For NdPd2Si2 (I4/mmm), the aim is a volume per atom of 18.276 Å³, within 0.020 Å³. The question is what biaxial strain in the (001) plane gets there, and SevenNet-0 calculations in SevenNet answer it. The search is confined to 0, +0.8, +1.6 and +2.4 %, as these are the only settings at which runs can be made.

To begin with, a calculation at 0 % yields 17.971 Å³. It is well established that stretching a crystal usually gives it more volume. Given that the current value is too low, +0.8 % is the natural next choice, and it yields 18.077 Å³. A straight line through the last two runs reaches the target at about +2.30 %. The nearest available setting is +2.4 %, which gives 18.282 Å³. Close enough: the search is complete.